It is asked at which strain along [110] under uniaxial stress the minimum direct gap of BaSrTi2O6 (P4/mmm) reaches 1.921 eV, within 0.008 eV. The question is answered by calculations with PBEsol in VASP. The settings open to calculation are restricted to -2.4, -1.6, -0.8 and 0 %.

The search is begun at 0 %, where 2.022 eV is obtained. A value that is too high was obtained in the first run, which used the end point of the range of settings. The remaining settings all lie on one side of it, and −1.6 % is taken next. It gives 1.923 eV. The tolerance is thereby met, and no further runs are needed.